**Biaxial strain in the (001) plane as a control on the Fermi velocity of Cu3Ag (C2/m)**

At which biaxial strain in the (001) plane would the Fermi velocity of Cu3Ag (C2/m) come to 10.364 ×10⁵ m/s, within 0.020 ×10⁵ m/s? We answered this with SCAN runs in GPAW. All structures had first been relaxed with r2SCAN. The available runs covered -1.2, 0, +1.2 and +2.4 % and no other settings.

We started at +2.4 %, which gave 10.319 ×10⁵ m/s. With the first run at one end of the range and its value too low, the remaining settings all lay on one side. We ran 0 % next and obtained 10.618 ×10⁵ m/s.

The results at 0 % and +2.4 % bracketed the target. A run at +1.2 %, between the two, gave 10.372 ×10⁵ m/s. This was within the tolerance, and the search ended after three runs.